# Searching among crystals of space group P-43m that contain phosphorus for a given band gap

We are given 8 crystals of space group P-43m that contain phosphorus and wish to find one whose band gap lies within 0.06 eV of 0.60 eV. The band gap is computed for a single candidate at a time, with SCAN in VASP 6.6.1. The crystal structures had been relaxed beforehand with PBEsol. For every candidate the mean atomic mass is known beforehand, as listed here.

| candidate | mean atomic mass (u) |
|---|---|
| Ga4SbP3 | 62 |
| Al4Sb3P | 63 |
| Al3GaP4 | 34 |
| In4PN3 | 67 |
| GaB3P4 | 28 |
| VHgPb3P4 | 111 |
| Ga3BP4 | 43 |
| In4P3N | 71 |

Earlier results for crystals of space group P-43m that contain phosphorus show that those with a higher mean atomic mass mostly have a smaller band gap. We use this to guide the choice.

For the first candidate, In4PN3, we obtain a band gap of 0.00 eV. The result is below the target. The next candidate should have a lower mean atomic mass, and Ga3BP4, at 43 u, gives 1.41 eV. A linear estimate from the last two results points to a mean atomic mass of roughly 57 u. Among those not yet tried, Ga4SbP3 lies nearest with 62 u, and we obtain 0.63 eV. This is the crystal we were looking for, so the search ends here.